Choosing the biaxial strain in the (001) plane that gives Ti2SiC (Pmm2) a target Fermi velocity

We search for the biaxial strain in the (001) plane that gives Ti2SiC (Pmm2) a Fermi velocity of 2.33 ×10⁵ m/s within 0.01 ×10⁵ m/s. The Fermi velocity is calculated with PBEsol in VASP. Only the settings 0, +0.8, +1.6 and +2.4 % are available for calculation.

The first run, at 0 %, gives 2.35 ×10⁵ m/s. A value that is too high at the end of the range leaves only one direction open. This was the case for the first run. The next run used +1.6 %. The calculation gave 2.29 ×10⁵ m/s. Drawing a straight line through the last two runs gives about +0.53 %. At +0.8 %, the nearest available setting, the result is 2.32 ×10⁵ m/s. This is within the tolerance. The search is complete.

The table below summarizes the runs described above in their original sequence.

```
strain (%)  mean Fermi velocity (×10⁵ m/s)
0                                     2.35
1.6                                   2.29
0.8                                   2.32
```